Finding the strain along [11-20] under uniaxial stress at which AlGaIn2O6 (P-6m2) reaches a given transverse strain

Calculations with LDA in the unnamed plane-wave code are used to find the strain along [11-20] under uniaxial stress that brings the transverse strain of AlGaIn2O6 (P-6m2) to −1.0 %, within 0.1 %. Calculations are available only at the following settings: -3, -1.5, +1.5 and +3 %.

The search begins at +1.5 %, with a result of −0.5 %. It is known that a crystal that is stretched in one direction usually shrinks across it. As the value is too high, the search moves to +3 % and obtains −1.0 %. This is within the tolerance, which ends the search after two runs.